Question: at which share of Ge replaced by C does the maximum zone-centre vibration frequency of Ge (diamond) reach 1148.91 cm⁻¹, within 60.00 cm⁻¹? Calculations with PBE in VASP are used to answer it. Only the following settings can be checked: 0, 25, 50, 75 and 100 %.

At 75 %, the starting point, the result is 1012.41 cm⁻¹. Since the value is too low and the direction is not yet known, a second run was made at 100 %. It gives 1291.00 cm⁻¹. For the neighbouring settings 75 % and 100 %, the results sit on either side of 1148.91 cm⁻¹, but neither lies within tolerance. The search closes here without a match. Nearest is 75 % at 1012.41 cm⁻¹, and linear interpolation suggests about 87 %.